This search addresses the biaxial strain in the (0001) plane at which MoS2 (P6_3/mmc) attains a maximum zone-centre phonon frequency without LO shift of 478 cm⁻¹ (tolerance 1 cm⁻¹), using GPAW at the PBE+D3(BJ) level. Only the settings -2, -1, 0, +1 and +2 % were accessible to the calculations.

The first run, at 0 %, gives 470 cm⁻¹. As this value lies below the target and the direction of change is not yet known, a second run is performed at +2 %, giving 461 cm⁻¹. The target is estimated at roughly -1.8 % by a straight line through the last two points. The calculation is performed at the nearest available setting, -2 %, giving 478 cm⁻¹. The target of 478 cm⁻¹ is thus met within the tolerance, and no further runs were required.